The task is to find, among 12 crystals that contain nitrogen, a crystal whose minimum direct gap is 3.410 eV to within 0.100 eV. Candidates are computed one by one with G0W0@PBEsol in VASP. The geometries used here come from an earlier relaxation with PBEsol.

We already have the mean atomic mass for all candidates. These values are listed here.

\begin{tabular}{lrr}
\hline
candidate & structure & mean atomic mass (u) \\
\hline
AgCNO & R3m & 37.47 \\
ScGaN2 & R-3m & 35.67 \\
InBN2 & R3m & 38.41 \\
HfNbNO3 & P2\_1 & 55.57 \\
AlBN2 & C2 & 16.45 \\
ScInN2 & P4/mmm & 46.95 \\
ScInN2 & R-3m & 46.95 \\
InBN2 & P-4m2 & 38.41 \\
ScAlN2 & R-3m & 24.99 \\
Al2GaN3 & I-4m2 & 27.62 \\
Y2InN3 & P-3m1 & 55.78 \\
ScAl2N3 & P3m1 & 23.49 \\
\hline
\end{tabular}

Among crystals that contain nitrogen, a higher mean atomic mass has mostly gone together with a smaller minimum direct gap in earlier results, and we use this to choose.

Our first choice is ScAlN2. Its minimum direct gap is 3.874 eV.

The value exceeds the target, so we turn to a crystal with a higher mean atomic mass. For Al2GaN3, at 27.62 u, the result is 4.747 eV.

The result for Al2GaN3 moved away from the target, against the rule of thumb, so the mean atomic mass is evidently not all that counts. We continue the search. To bring the value down, we pick InBN2 (R3m), whose mean atomic mass of 38.41 u is higher. This yields 1.687 eV.

A linear estimate based on the last two results suggests a mean atomic mass of about 32.33 u. We therefore calculate ScGaN2, whose mean atomic mass of 35.67 u is the nearest remaining, and find 4.069 eV.

Fitting a straight line to the last two results gives a mean atomic mass of about 36.43 u for the target. The best match left is AgCNO, with 37.47 u, and it gives 3.501 eV.

Since the result lies within the tolerance, this is the crystal sought and no further candidates need checking.